To find a maximum zone-centre phonon frequency without LO shift of 282.1 cm⁻¹, within 30.0 cm⁻¹, among 11 crystals of space group I-4m2, I ran PBE calculations in VASP 6.6.1 for one candidate after another. Earlier calculations provide the bulk modulus for every candidate, as shown in the following table.

```
candidate  bulk modulus (GPa)
Al3Sb2As                   54
YNbSi2O8                  191
GaIn2P3                    64
Zn3TeS2                    58
ScNbSi2O8                 207
ZrGeO4                    166
Al3AsP2                    77
LaNbSi2O8                 168
In3As2P                    52
ScSnSe2I                   37
Al3P2N                    104
```

Earlier results for crystals of space group I-4m2 show that those with a higher bulk modulus mostly also have a higher maximum zone-centre phonon frequency without LO shift, and this is used to guide the choice of candidates.

Starting with Al3P2N, the result is 526.3 cm⁻¹. Since the result is above the target, I chose a crystal with a lower bulk modulus, namely Al3Sb2As (54 GPa), which gave 341.4 cm⁻¹. A linear estimate from the last two points places the target near a bulk modulus of 38 GPa. The closest remaining candidate is ScSnSe2I, at 37 GPa, which yielded 238.1 cm⁻¹. A linear estimate from the last two results points to a bulk modulus near 44 GPa. The closest remaining candidate is In3As2P, at 52 GPa, which gives 283.6 cm⁻¹. The result agrees with 282.1 cm⁻¹, which identifies this crystal as the one sought.